To find which of 11 crystals that contain indium reaches a band gap of 1.294 eV within 0.050 eV, the candidates are calculated one after another with SIESTA at the LDA level. The table below lists the formation energy of each candidate, taken from earlier calculations.

| candidate | structure | formation energy (eV/atom) |
|---|---|---|
| GaInAsP | P3m1 | -0.258 |
| InAuIN | R3m | 0.216 |
| Sc2GaInSe6 | R3 | -1.076 |
| AlIn3As4 | Cm | -0.285 |
| ScInO3 | R32 | -2.950 |
| In2AgAu11Sn2 | I4/mmm | -0.083 |
| In4Sb2AsP | P3m1 | -0.096 |
| Al2GaInN4 | P2/m | -0.995 |
| InAgAu3 | P3m1 | 0.005 |
| AlIn3AsP3 | Pmmm | -0.092 |
| GaIn3O6 | R3 | -1.975 |

Earlier results for crystals that contain indium show that those with a higher formation energy mostly have a smaller band gap, and this trend guided the choice of candidates. GaInAsP is taken as the first candidate and yields 0.242 eV. The value lies below the target, which points to a candidate whose formation energy is lower. For Al2GaInN4, with -0.995 eV/atom, the result is 1.313 eV. As this result meets the target within the tolerance, this crystal is the one being looked for, and the search was complete after two runs.